At which biaxial strain in the (001) plane does the minimum direct gap of ZrO2 (P2_1/c) come to 5.64 eV, within 0.02 eV? Runs with HSE06@PBE in GPAW were made to find out. Before these calculations, the structures had been relaxed with PBEsol. No runs were possible between or beyond the listed settings, which were -3, -1.5, 0, +1.5 and +3 %.

The run at -1.5 % came first and gave 5.70 eV. The result exceeded the target, but a single run gave no direction. A second run at -3 % gave 5.97 eV. The last step had gone the wrong way, so the next run was made on the other side, at +1.5 %. It gave 5.58 eV. Since the target fell between the runs at -1.5 % and +1.5 %, 0 % was tried next and gave 5.64 eV. That met the target of 5.64 eV within the tolerance, so the search stopped.